### Screening crystals of space group P3m1 by Fermi velocity

The task: find, among 10 crystals of space group P3m1, a crystal whose Fermi velocity is 6.25 ×10⁵ m/s, within 0.10 ×10⁵ m/s. Each candidate gets its own HSE06 calculation in the unnamed plane-wave code.

We already know the volume per atom of each candidate from previous calculations. The values are as follows.

```
candidate,volume per atom (Å³)
PdTeSe,21.92
NbVN2,11.56
WMoN2,11.54
ZrCuN2,11.95
TaWN2,12.30
NbAlN2,11.86
InNiAuSn,19.57
HfCuN2,11.82
NiTeSe,20.53
PtTeSe,23.20
```

Earlier results on crystals of space group P3m1 point to a trend: where the volume per atom is larger, the Fermi velocity is mostly higher. This trend guides the choice. Our first choice, ZrCuN2, yields 3.11 ×10⁵ m/s. The value is too low. Next comes InNiAuSn, whose volume per atom of 19.57 Å³ is larger, and it gives 9.81 ×10⁵ m/s. That is too high, so we turn to a crystal with a smaller volume per atom: TaWN2, with 12.30 Å³. It gives 3.19 ×10⁵ m/s. The three runs do not produce a match. We expect the wanted crystal to have a volume per atom between 12.30 Å³ and 19.57 Å³, based on the results so far and the guiding rule, yet no untried candidate falls between these values. The closest result remains 3.19 ×10⁵ m/s, for TaWN2.